Searching films that contain niobium for a chosen work function

Out of 12 films that contain niobium, which one comes to a work function of 4.63 eV, within 0.04 eV? We check the candidates one after another with PBE in the unnamed plane-wave code.

The mean nearest-neighbour distance of every candidate is known from previous calculations. Here they are:

| candidate | crystal structure | film | mean nearest-neighbour distance (Å) |
|---|---|---|---|
| Zr3HfNb2C3N3(10-10) | P31m | 14.3 Å | 2.192 |
| NbFe6Ge6(10-11) | P6/mmm | 7.7 Å | 2.472 |
| NbSiC2(11-20) | P3m1 | 8.0 Å | 1.924 |
| Nb4PC2S(11-20) | P-6m2 | 6.6 Å | 2.233 |
| NbMo(010) | Cmmm | 6.9 Å | 2.738 |
| HfTaNb2C3(11-20) | R3m | 4.8 Å | 2.108 |
| Hf3NbC4(11-20) | R-3m | 4.9 Å | 2.224 |
| LiZrNbCu(010) | Pmm2 | 19.5 Å | 2.620 |
| TaNb3AsP3(010) | Cm | 6.7 Å | 2.472 |
| NbMo5(100) | – | 8 Å, Mo at the surface | 2.588 |
| Nb2Se3(010) | P2_1/m | 3.4 Å | 2.523 |
| ZrHfNbN3(11-20) | P3m1 | 9.6 Å | 2.143 |

Previous results give us a rule of thumb for films that contain niobium. When their mean nearest-neighbour distance is larger, their work function is mostly larger too, and this guides the choice. Our first calculation, for NbMo5(100), gives 3.95 eV. That falls short of the target, which points to a larger mean nearest-neighbour distance. The choice is NbMo(010), with a mean nearest-neighbour distance of 2.738 Å, and it comes out at 4.64 eV. That matches the target of 4.63 eV, so this crystal is the one the search was after.